For Cu2NF (P-4m2) I looked for the biaxial strain in the (001) plane that gives a volume per atom of 11.24 Å³, accepting a deviation of up to 0.02 Å³. The calculations were done with PET-MAD-S 1.6 in UPET 0.3.1. Runs are available only at -2.4, -1.6, -0.8 and 0 %.

My first setting was 0 %, which gives 11.47 Å³. Status: the value is too high. From physics, stretching a crystal usually gives it more volume. I therefore ran -1.6 % next, which returned 11.25 Å³. The result is within tolerance of the target, so no further runs are needed. Total: two runs.